## Tuning the band gap of Al3InAs4 (P-43m) by pressure

At which pressure does the band gap of Al3InAs4 (P-43m) reach 2.517 eV, within 0.005 eV? This is answered here by calculations with GLLB-SC in GPAW. The structures used here come from an earlier relaxation with r2SCAN. For reference, the available settings are 0, 1.5, 3 and 6 GPa, and no others.

The search starts at 0 GPa, with a result of 2.357 eV. Since the first run already used the outermost setting and fell short, only one side of the range is left to try. With 1.5 GPa, the value comes out at 2.461 eV. The last two points define a straight line that meets the target at about 2.3 GPa. At 3 GPa, the closest available setting, the value is 2.515 eV. That is close enough to the target of 2.517 eV, and the search stops here.